Which of 13 crystals of space group P31m has a transverse speed of sound of 3.1 km/s, to within 0.1 km/s? The transverse speed of sound is obtained candidate by candidate from MACE-MPA-0 calculations in MACE.

The volume per atom of every candidate is known from earlier calculations and is given in the following table.

```
candidate       volume per atom (Å³)
Sc2AlGa3P5N                   20.633
In6As5N                       26.706
Ta5SiC6                       12.589
Mg3Si2GeN6                    11.528
Al3Ga2InAs6                   24.504
Mg3Cd3Se5S                    28.092
AlGa5N6                       11.521
AlIn5N6                       15.054
Al3Ga2InN6                    11.816
ZnBe3Cd2Te3Se3                25.222
Al3Ga2InP6                    21.764
Eu3Zn6As5P                    21.719
Ga6P5N                        19.079
```

Earlier calculations on crystals of space group P31m indicate that volume per atom and transverse speed of sound mostly move in opposite directions: a larger volume per atom usually accompanies a lower transverse speed of sound. The candidates are chosen accordingly.

1. Calculated first, Al3Ga2InAs6 has a transverse speed of sound of 2.6 km/s.
2. A result below the target calls for a crystal with a smaller volume per atom. The next candidate, Eu3Zn6As5P (21.719 Å³), gives 2.2 km/s.
3. Contrary to the guide, the result for Eu3Zn6As5P lies further from the target. The volume per atom alone does not decide the outcome, so the search proceeds. As the result falls short of the target, the next candidate has a smaller volume per atom. This is AlIn5N6, at 15.054 Å³, which gives 3.1 km/s.

With its result inside the tolerance, this crystal is the one sought, and no further candidates are examined.